Which of the crystals of space group P-3m1 has the wanted Debye temperature

The question is this. Which of 10 crystals of space group P-3m1 has a Debye temperature of 223 K, within 20 K? The Debye temperature is calculated for one candidate at a time, with PET-MAD-S 1.6 in UPET.

The table below gives the mean nearest-neighbour distance of each candidate, taken from earlier calculations.

| candidate | mean nearest-neighbour distance (Å) |
|---|---|
| Hf2TaC3 | 2.27 |
| NaLiTa2O4 | 2.15 |
| Sc2InN3 | 2.26 |
| NaLiV2O4 | 2.04 |
| YAl2N3 | 2.14 |
| Li2LaYCu4P4 | 2.49 |
| NaLiNb2O4 | 2.16 |
| Mg2PbSe3 | 2.82 |
| YIn2N3 | 2.36 |
| KAgBr2 | 3.01 |

The choice is guided by a trend. For crystals of space group P-3m1, those with a larger mean nearest-neighbour distance mostly show a lower Debye temperature. The starting candidate is YAl2N3. The value obtained is 792 K. The result lies above the target. We therefore turn to a crystal with a larger mean nearest-neighbour distance: KAgBr2, at 3.01 Å. Its value is 154 K. A straight line through the last two results puts the target at a mean nearest-neighbour distance of about 2.92 Å. Of the remaining candidates, Mg2PbSe3 comes nearest, at 2.82 Å. It gives 283 K. The search ends here without a match. The results so far, together with the rule that guided the search, place the wanted crystal at a mean nearest-neighbour distance between 2.82 Å and 3.01 Å. None of the untried candidates lies in that range. The closest result was that of Mg2PbSe3, at 283 K.